Finding the right biaxial strain in the (001) plane for a chosen density of states near the Fermi level in NbCo4Mo (F-43m)

For NbCo4Mo (F-43m), the aim is a density of states near the Fermi level of 1.785 states/eV per atom, within 0.007 states/eV per atom. The question is what biaxial strain in the (001) plane gets there, and PBE calculations in CP2K answer it. These values rest on structures that had already been relaxed with a different method, PBEsol. The calculations can only be run at a fixed set of settings: -3.6, -2.4, -1.2 and 0 %.

The first run, at 0 %, gives 1.798 states/eV per atom. With the first run at a limit of the range and its value too high, the remaining candidates all lie on one side. Trying -2.4 % next gives 1.714 states/eV per atom. The target lies between the results at -2.4 % and 0 %, so the next run is at -1.2 %, between the two. It gives 1.763 states/eV per atom. The search ends without a match. The settings -1.2 % and 0 % are neighbours, and the target of 1.785 states/eV per atom lies between their results, yet neither comes within the tolerance. The closer of the two is 0 %, with 1.798 states/eV per atom, and a straight line between the two results reaches the target at about -0.4 %.